Our target is a mean nearest-neighbour distance of 2.267 Å for Ba2SnO4 (I4/mmm), with a tolerance of 0.005 Å. The quantity to vary is the biaxial strain in the (110) plane. Calculations are done with rigid-ion Morse in LAMMPS. Only the settings -3, -1.5, 0, +1.5 and +3 % are available for the calculations.

The first run is at 0 %. It gives 2.242 Å. Physics helps here: stretching a crystal usually moves its atoms apart. The current value is too low. So we move to +3 %. Its result is 2.293 Å. We draw a straight line through the last two results. It meets the target near +1.5 %. We run at +1.5 %, the closest setting, and get 2.266 Å. This lies within the tolerance, so we are done.